Among 11 crystals of space group Imm2, we look for a density of 11.7 g/cm³ within 0.3 g/cm³, running r2SCAN calculations in the unnamed code for one candidate at a time. The following table gives the known mean atomic mass for each candidate.

\begin{tabular}{lr}
\hline
candidate & mean atomic mass (u) \\
\hline
NaLi3Cu4O4 & 30.2 \\
TiTaWC3 & 74.8 \\
ZnCd2O3 & 56.4 \\
Ta3WMoC5 & 88.3 \\
ZrHfNbN3 & 67.4 \\
TaNbN2 & 75.5 \\
TaWC2 & 97.2 \\
Cd3Te2Se & 111.9 \\
ScGa2N3 & 37.7 \\
HfNbSnO6 & 54.0 \\
Ag7AuSn & 119.0 \\
\hline
\end{tabular}

The choice follows a trend from earlier results for crystals of space group Imm2: where the mean atomic mass is higher, the density is mostly higher. Our first calculation, for NaLi3Cu4O4, yields a density of 4.0 g/cm³. The result is too low, so we move to a crystal with a higher mean atomic mass: Ta3WMoC5, with 88.3 u. It gives 13.6 g/cm³. A linear estimate from the last two results suggests a mean atomic mass of roughly 76.8 u. The closest remaining candidate is TaNbN2, with 75.5 u, whose calculation yielded 11.6 g/cm³. This crystal is the one the search looks for, so it ends here.